**Biaxial strain in the (0001) plane and the effective hole mass of W2Mo2Se7S (P3m1)**

The aim was to find the biaxial strain in the (0001) plane that brings the effective hole mass of W2Mo2Se7S (P3m1) to 1.096 mₑ, within 0.010 mₑ. I calculated it with GLLB-SC in GPAW 26.7.0. The structures used here were relaxed beforehand with r2SCAN+rVV10. I can only run the calculation at the following settings: 0, +0.5, +1 and +1.5 %.

At 0 %, the first run gives 1.284 mₑ.

The first run was at an extreme setting and gave a value that was too high. Only settings on one side of it remain, so I continued with +0.5 %, which gives 1.217 mₑ.

Drawing a straight line through the last two points puts the target at about +1.40 %. At +1.5 %, the closest available setting, the result is 1.093 mₑ.

This meets the target: at +1.5 % the result is 1.093 mₑ, after three runs in all.